The aim is the biaxial strain in its plane that brings the film height of BiSbTe2Se (single layer) to 6.892 Å, within 0.010 Å. Calculations with PBE in GPAW 26.7.0 answer this. Runs exist for 0, +1, +2 and +4 % and for no other setting.

A first run at 0 % gives 7.191 Å.

With the first run at an end of the range and its value too high, the remaining candidates all lie on one side. +1 % comes next and yields 7.118 Å.

A straight line through the last two runs reaches the target at about +4.1 %. The nearest available setting, +4 %, gives 6.899 Å.

This meets the target within tolerance, which ends the search.